The aim is to find the pressure at which the lattice parameter a of TaAlCu (Amm2) reaches 8.052 Å, to within 0.005 Å. This is answered with EAM calculations in LAMMPS. Only the settings 0, 2, 4 and 6 GPa are available for these runs.

The first run, at 0 GPa, gives 8.085 Å. The value so far is too high. Since pressure usually shortens the lattice parameters, the next setting lies on the side this indicates, and 4 GPa gives 8.020 Å. A straight line through the last two runs reaches the target at about 2.0 GPa. The nearest available setting is 2 GPa, which gives 8.052 Å. The target is reached to within tolerance, and the search ends.